### The biaxial strain in the (001) plane needed for a chosen volume per atom in TiO2 (I4_1/amd)

The question is at which biaxial strain in the (001) plane the volume per atom of TiO2 (I4_1/amd) reaches 11.393 Å³, within 0.020 Å³. We answer it with r2SCAN calculations in the unnamed plane-wave code. The available runs are at -3, -1.5, 0, +1.5 and +3 % only.

The first calculation is at -3 %, and it gives 11.243 Å³.
We are too low at the moment. We know that stretching a crystal usually gives it more volume. That points to -1.5 %, which gives 11.312 Å³.
A straight line through the last two runs reaches the target at about +0.3 %. The nearest available setting is 0 %, and it gives 11.393 Å³.
That lands within the tolerance around the target 11.393 Å³, and we stop.